**Search among crystals of space group P-42m for a set minimum direct gap**

Target: a minimum direct gap of 1.8 eV, within 0.1 eV, for one of 13 crystals of space group P-42m. Calculations are done one at a time with PBE in VASP 6.6.1. From previous calculations, the volume per atom of each candidate is listed below.

| candidate | volume per atom (Å³) |
|---|---|
| Al6GaBAs8 | 22.2 |
| ScAl2InN4 | 12.8 |
| YAlGa2N4 | 13.0 |
| Al6GaBSb8 | 28.6 |
| Al6GaBN8 | 10.1 |
| Al5Ga2InN8 | 11.5 |
| Al6GaBP8 | 19.6 |
| GeSnC14 | 7.7 |
| Zn6BeCdS8 | 20.0 |
| ZrHf2GeO8 | 10.9 |
| B4SbAs2P | 14.4 |
| Ga4SbAsP2 | 23.7 |
| YAl2InN4 | 13.6 |

For crystals of space group P-42m, earlier results link a larger volume per atom with a smaller minimum direct gap in most cases. Candidates are picked with this in mind.

First candidate: Al6GaBP8, with a minimum direct gap of 1.4 eV. To bring the value up, B4SbAs2P is chosen (volume per atom 14.4 Å³, smaller). Result: 1.0 eV. B4SbAs2P does not fit the trend and moves the value away from the target. The volume per atom cannot be the whole story. To bring the value up, Al6GaBN8 is chosen (volume per atom 10.1 Å³, smaller). Result: 3.3 eV. The result is above target. Next comes YAlGa2N4, whose volume per atom is larger at 13.0 Å³, and it gives 2.0 eV. A straight line through the last two results puts the target at a volume per atom of about 13.4 Å³. Nearest among those left is YAl2InN4 (13.6 Å³), which gives 1.8 eV. This is the crystal that was looked for, so the search stops here.